## Finding the biaxial strain in the (001) plane that gives CS2 (P4_2/mnm) a specified minimum direct gap

At which biaxial strain in the (001) plane does the minimum direct gap of CS2 (P4_2/mnm) come to 6.05 eV, within 0.01 eV? Calculations with DD-RSH-CAM, carried out in VASP 6.6.1, are used to answer this. The structures entering these calculations were taken from an earlier relaxation with HSE06+D3. Only the settings 0, +0.75, +1.5 and +2.25 % are available for the runs.

Starting at 0 %, the calculation gives 5.88 eV.

The first run, at the extreme setting, gave a value that was too low, which leaves only one direction open. The run at +0.75 % comes next and yields 5.95 eV.

A straight line through the last two runs reaches the target at about +1.82 %. The nearest available setting is +1.5 %, which gives 6.01 eV.

Taking the last two runs and assuming a straight line, the target is expected near +2.00 %. The nearest possible setting is +2.25 %, and it gives 6.05 eV.

The result agrees with the target of 6.05 eV within the tolerance, so the search is complete after four runs.

The table below summarises every run described so far, arranged in the order of execution.

| strain (%) | minimum direct gap (eV) |
|---|---|
| 0 | 5.88 |
| 0.75 | 5.95 |
| 1.5 | 6.01 |
| 2.25 | 6.05 |